Goal: a minimum direct gap of 1.146 eV (tolerance 0.040 eV) among 14 crystals that contain tin. Method: LDA in Quantum ESPRESSO, one candidate per run. The geometries come from a prior relaxation with PBE+D3(BJ). Below, each candidate is shown with its mean atomic mass, known in advance.

```
candidate,structure,mean atomic mass (u)
CdSnO2,P2_1/m,65.78
PtSnS4,C2/m,73.67
Ti3SnN4Cl4,Cmm2,38.34
ZrHfSnS6,P3m1,64.53
SnS2,CdI2 type,60.94
Hf3SnSe5S3,P3m1,95.43
HfSn4Se2S8,P3m1,71.18
MgSnO2,Imma,43.75
PtSnS4,P2/m,73.67
HfSnS4,P-3m1,70.91
Sn4Se3S5,P3m1,72.67
Sn2SeS3,P3m1,68.76
Sn3Se2S4,Cm,71.37
ZnSn3O4,I4mm,60.69
```

For crystals that contain tin, earlier results show that a higher mean atomic mass mostly goes with a smaller minimum direct gap, and I choose the next candidate on that basis. I started with HfSnS4 and obtained 1.462 eV. To bring the value down, I picked PtSnS4 (C2/m), with a higher mean atomic mass (73.67 u), and got 1.170 eV. That matches the target of 1.146 eV within the tolerance, so this is the crystal I was after.